Of 8 iodine-doped crystals that contain selenium, one with a substitution energy of 0.385 eV, within 0.030 eV, is sought. Each candidate is calculated in turn with PET-MAD-S 1.6+D3(BJ) in UPET 0.3.1. Distance to the site's neighbours of the candidates, from earlier calculations:

| candidate | crystal structure | defect | mean distance to neighbours (Å) |
|---|---|---|---|
| W4TeSe6S | P3m1 | I-doped, cell of 48 atoms | 2.728 |
| BiSb3Te5Se | R3m | I-doped, cell of 40 atoms | 3.217 |
| ZnSe | I-4m2 | I-doped, −1% biaxial strain in the (001) plane, cell of 32 atoms | 2.748 |
| GeSeS | P3m1 | I-doped, cell of 27 atoms | 2.912 |
| Sn3Se4S2 | Cm | I-doped, cell of 27 atoms | 3.044 |
| Mo4Te3Se2S3 | Cm | I-doped, cell of 24 atoms | 2.772 |
| Sb2Se3 | Pnma | I-doped, cell of 40 atoms | 3.167 |
| SnSe2 | CdI2 type | I-doped, cell of 27 atoms | 3.045 |

Earlier results for iodine-doped crystals that contain selenium show that those with a larger distance to the site's neighbours mostly have a lower substitution energy. This guides the choice among the candidates.

First candidate: I-doped ZnSe, with a substitution energy of 0.778 eV. Too high. Next candidate, larger in distance to the site's neighbours: I-doped GeSeS (2.912 Å), with 0.013 eV. Too low. Next candidate, smaller in distance to the site's neighbours: I-doped Mo4Te3Se2S3 (2.772 Å), with 0.470 eV. Result: no crystal found. From the results so far and the rule that guided the search, the wanted crystal should have a distance to the site's neighbours between 2.772 Å and 2.912 Å. No untried candidate lies in this interval. Closest result: I-doped Mo4Te3Se2S3, with 0.470 eV.